## Finding the biaxial strain in its plane that gives WMoTe4 (single layer) its wanted mean nearest-neighbour distance

At which biaxial strain in its plane does the mean nearest-neighbour distance of WMoTe4 (single layer) reach 2.750 Å, within 0.001 Å? Calculations with PBE in VASP answer this. The available runs use 0, +0.8, +1.6 and +2.4 %, and nothing lies in between.

The first run, at +1.6 %, gives 2.745 Å.

At this point the value is too low. The next run uses +2.4 %, because stretching a crystal usually moves its atoms apart, and it gives 2.750 Å. This lies within the tolerance, so the search stops after two runs.